I want to find which of the 12 crystals that contain sulfur reaches a formation energy of −1.0389 eV/atom, within 0.0600 eV/atom. To answer this I calculate one candidate at a time with PBEsol in SIESTA. The table below gives the known mean atomic mass of each candidate.

```
candidate   structure  mean atomic mass (u)
WS3            P6/mmm                 70.00
Hg8Te3SeS4       Cmm2                137.17
LaNbS4         I4_1/a                 60.01
Hg4Se3S          P3m1                133.92
Ge3SnS4          C2/m                 58.10
GeSnS2             Cm                 63.86
TiCrCuS4         Imma                 41.66
AuSbS2            R3m                 95.71
ZnCuS2           P3m1                 48.26
TaNbS2F4       P4/mmm                 51.75
CaLaNi2S6       Fm-3m                 48.87
Nb2S5            C2/m                 49.44
```

Among crystals that contain sulfur, a higher mean atomic mass has mostly gone with a higher formation energy in earlier results, so I chose the next candidate on that basis.

The first calculation, for Nb2S5, gives a formation energy of −0.7963 eV/atom.

Since the result is above the target, I picked a crystal with a lower mean atomic mass: TiCrCuS4, at 41.66 u. It gives −1.0792 eV/atom.

That matches the target of −1.0389 eV/atom, and the search ends after two runs.